Here we look for a share of S replaced by Se that brings the maximum zone-centre vibration frequency of ZnS (zinc blende) to 292.62 cm⁻¹. The tolerance is 4.00 cm⁻¹. The runs use PBE in VASP 6.6.1. Pick from 0, 25, 50, 75 and 100 %. Those are the only settings we can run.

We start at 0 %. The result is 309.50 cm⁻¹. The first run sat at one end of the settings, and the value was too high. There is nowhere to go but the other way. So the next run uses 50 %, which gives 284.48 cm⁻¹. The linear estimate from the last two runs is about 34 %. The nearest setting is 25 %. There we get 294.82 cm⁻¹. Good, that is within the tolerance. No more runs are needed.